LiH (rock salt): finding the thickness of a film with (110) faces that gives a target minimum direct gap

Using r2SCAN in the unnamed plane-wave code, we searched for the thickness of a film with (110) faces at which LiH (rock salt) has a minimum direct gap of 3.807 eV, within 0.020 eV. Only 5.7, 8.5, 11.4 and 14.2 Å are available as settings for the runs.

The first run, at 5.7 Å, gives 3.979 eV.

The result of the first run was too high. That run used a setting at the end of the range, so only one side was left to search. With 8.5 Å, the value was 3.811 eV. This meets the target within the tolerance. The search required two runs.